Which crystal should we pick? The candidates are 9 crystals of the Cu3Au type that contain platinum. The goal is a density of states near the Fermi level of 0.96 states/eV per atom, within 0.04 states/eV per atom. We compute the density of states near the Fermi level of each candidate separately, with LDA in SIESTA.

Each candidate's mean nearest-neighbour distance is known from earlier calculations. The table lists them.

| candidate | mean nearest-neighbour distance (Å) |
|---|---|
| InPt3 | 2.81 |
| AlPt3 | 2.72 |
| AuPt3 | 2.78 |
| PdPt3 | 2.74 |
| NiPt3 | 2.68 |
| Au3Pt | 2.84 |
| HgPt3 | 2.81 |
| ZrPt3 | 2.81 |
| FePt3 | 2.71 |

We can use a trend seen in crystals of the Cu3Au type that contain platinum. Those with a larger mean nearest-neighbour distance mostly have a lower density of states near the Fermi level.

1. The first candidate is PdPt3. Its density of states near the Fermi level comes out at 1.72 states/eV per atom.
2. Above the target, so the next candidate should have a larger mean nearest-neighbour distance. InPt3, at 2.81 Å, gives 0.73 states/eV per atom.
3. A linear estimate gives a mean nearest-neighbour distance of about 2.79 Å. We choose AuPt3, whose mean nearest-neighbour distance of 2.78 Å is the closest remaining. The calculation gives 0.99 states/eV per atom.

That is our crystal. In total we made three runs.